Search over pressure for Hf3NbO8 (Pm-3m). Goal: volume per atom = 10.278 Å³ within 0.008 Å³. Runs: PBEsol, VASP. Runs are available only at 0, 1.5, 3 and 4.5 GPa.

Initial setting 3 GPa, result 10.330 Å³.

4.5 GPa was chosen next because pressure lowers the volume per atom and the value so far is too high. It gives 10.277 Å³.

That meets the tolerance. No further runs needed.